How the biaxial strain in the (11-20) plane is chosen to give Y2SO2 (P-3m1) a wanted band gap

Here it is shown how the biaxial strain in the (11-20) plane can be found at which the band gap of Y2SO2 (P-3m1) equals 2.68 eV to within 0.01 eV. Each run is a calculation with LDA in VASP 6.6.1. Before these calculations, the crystal structures had been relaxed with PBE. Runs are restricted to a fixed set of settings, namely -1, 0, +1 and +2 %.

To begin with, a calculation is made at 0 %. It gives 2.78 eV. Here the result lies too high. To find out which way to go, a second run is needed, and it is made at +2 %. A value of 2.57 eV is obtained. A linear estimate from the last two runs puts the target at about +1.0 %. Since the nearest setting that can be used is +1 %, the next run is made there. It gives 2.68 eV. The target is therefore met within the tolerance, and the search ends here after three runs.

In the following table, the runs are shown in the sequence in which they were made.

| strain (%) | band gap (eV) |
|---|---|
| 0 | 2.78 |
| 2 | 2.57 |
| 1 | 2.68 |